I want the pressure at which the density of ZnO (wurtzite) reaches 5.830 g/cm³, within 0.010 g/cm³. I calculate it with Tersoff in LAMMPS. My choice is limited to 0, 2.5, 5 and 7.5 GPa.

First run, at 5 GPa: 5.916 g/cm³. Current result: too high. Because pressure raises the density, the next setting is 0 GPa. It gives 5.730 g/cm³. Drawing a straight line through the last two results, I expect the target at about 2.7 GPa. At 2.5 GPa, the nearest setting, the result is 5.826 g/cm³. This result is within the tolerance, so no further runs are needed.

For reference, I list the runs above in chronological order.

\begin{tabular}{lr}
\hline
pressure (GPa) & density (g/cm³) \\
\hline
5 & 5.916 \\
0 & 5.730 \\
2.5 & 5.826 \\
\hline
\end{tabular}